# Mean nearest-neighbour distance of NbBO4 (I4_1/amd) as a function of share of O replaced by S

This section determines the share of O replaced by S at which NbBO4 (I4_1/amd) has a mean nearest-neighbour distance of 1.9005 Å, within 0.0200 Å, using PBEsol in VASP. Runs are restricted to 0, 12.5, 87.5 and 100 %, and no intermediate settings can be computed.

At 12.5 %, the first run gives 1.5990 Å. Too low so far. A single run cannot show the direction, so the next run is at 0 %, which gives 1.5649 Å. Wrong direction. Going to the other side, to 87.5 %, gives 1.9025 Å. This lies within the tolerance, and the search ends here.